Finding a chosen electron affinity among films with (111) faces

Which of 13 films with (111) faces has an electron affinity of 5.93 eV, within 0.20 eV? The electron affinity is calculated for one candidate at a time. The calculations use PBE in Quantum ESPRESSO 7.5.

Earlier calculations give the mean nearest-neighbour distance of each candidate. The table lists them.

| candidate | crystal structure | film | mean nearest-neighbour distance (Å) |
|---|---|---|---|
| Cd3Cl2F4(111) | – | 10 Å, Cl at the surface | 2.436 |
| CaF2(111) | fluorite | 15.9 Å | 2.376 |
| BaCl2(111) | fluorite | 8.5 Å | 3.167 |
| Si4F(111) | – | 13 Å, H-capped, F at the surface | 2.068 |
| RbNaS(111) | – | 9 Å, Na at the surface | 3.304 |
| RbKS(111) | – | 9 Å, K at the surface | 3.354 |
| Ag2O(111) | Pn-3m | 5.6 Å | 2.086 |
| K2PtBr6(111) | Fm-3m | 6.1 Å | 2.709 |
| Rb2S(111) | antifluorite | 4.5 Å | 3.397 |
| BaF2(111) | fluorite | 14.4 Å | 2.685 |
| Si4Cl(111) | – | 13 Å, H-capped, Cl at the surface | 2.249 |
| CdF2(111) | – | 10 Å, F at the surface | 2.375 |
| Rb2TiCl6(111) | Fm-3m | 17.7 Å | 2.625 |

Earlier results for films with (111) faces show a trend. Those with a larger mean nearest-neighbour distance mostly have a smaller electron affinity. This guides the choice.

The first calculation is for RbNaS(111). It gives an electron affinity of 2.50 eV. The value is too low. The next crystal, Cd3Cl2F4(111), has a smaller mean nearest-neighbour distance: 2.436 Å. It gives 5.33 eV. Draw a straight line through the last two results. It reaches the target near a mean nearest-neighbour distance of 2.252 Å. The closest remaining candidate is Si4Cl(111), with 2.249 Å. Its result is 4.86 eV. This step went the wrong way. Si4Cl(111) was chosen for its mean nearest-neighbour distance, but the result moved away. The mean nearest-neighbour distance alone does not decide. The search continues. With the result too low, Si4F(111) is chosen next for its smaller mean nearest-neighbour distance of 2.068 Å. It gives 5.81 eV. The search ends here. This crystal is the one sought.